The task is to pick out, from 10 crystals that contain tin, a crystal whose density of states near the Fermi level is 0.32 states/eV per atom within 0.02 states/eV per atom. Candidates are run one after another with OFR2 in VASP 6.6.1.

From previous calculations, the volume per atom of each candidate is as follows.

| candidate | structure | volume per atom (Å³) |
|---|---|---|
| AuPdSn4 | P4/mmm | 23.476 |
| MnPd2Sn | Heusler | 15.928 |
| MgSn2As2 | R-3m | 23.441 |
| Ni3Sn | Cu3Au type | 12.447 |
| MgSn2Bi2 | R-3m | 29.126 |
| MgSn2Sb2 | R-3m | 27.585 |
| MgSn2P2 | R-3m | 21.776 |
| TiPd2Sn | Heusler | 16.299 |
| Cd3SnO | Pm-3m | 19.946 |
| Ti3Sn | Pm-3n | 17.557 |

Guide for the search: among crystals that contain tin, the volume per atom and the density of states near the Fermi level have mostly moved in opposite directions in earlier results, a larger volume per atom going with a lower density of states near the Fermi level.

1. Started with Ni3Sn. Its density of states near the Fermi level comes out at 0.68 states/eV per atom.
2. Going to a larger volume per atom because the value is too high: Ti3Sn, volume per atom 17.557 Å³, result 1.63 states/eV per atom.
3. The result for Ti3Sn moved away from the target, against the rule of thumb, so volume per atom is not all that counts. Carrying on. Result above target. Next candidate MgSn2Bi2, whose volume per atom of 29.126 Å³ is larger. It gives 0.32 states/eV per atom.

Match found: this is the crystal that was looked for. Search closed.